Searching among crystals of space group Cmc2_1 that contain sulfur for a crystal with a chosen band gap

Target for this search: a band gap of 3.614 eV, within 0.060 eV, among 10 crystals of space group Cmc2_1 that contain sulfur. Candidates are calculated in turn with r2SCAN in GPAW 26.7.0.

From earlier calculations, formation energy is already known for each candidate:

| candidate | formation energy (eV/atom) |
|---|---|
| Na2GeS3 | -0.996 |
| Mg2CdSe2S | -1.278 |
| Mg3Se2S | -1.540 |
| Na2S3 | -0.824 |
| RbKS3 | -0.987 |
| Li2GeS3 | -1.045 |
| Mg2ZnSe2S | -1.313 |
| Zn3Te2S | -0.686 |
| Mg2HgSe2S | -1.099 |
| Cs2S3 | -1.016 |

Guiding the choice is a rule from earlier results for crystals of space group Cmc2_1 that contain sulfur: as formation energy rises, band gap mostly falls.

A first calculation on Cs2S3 yields 1.662 eV. Since the result is too low, Mg3Se2S is chosen next for its lower formation energy of -1.540 eV/atom, and it gives 3.587 eV. That matches 3.614 eV closely enough, so the search stops after two runs.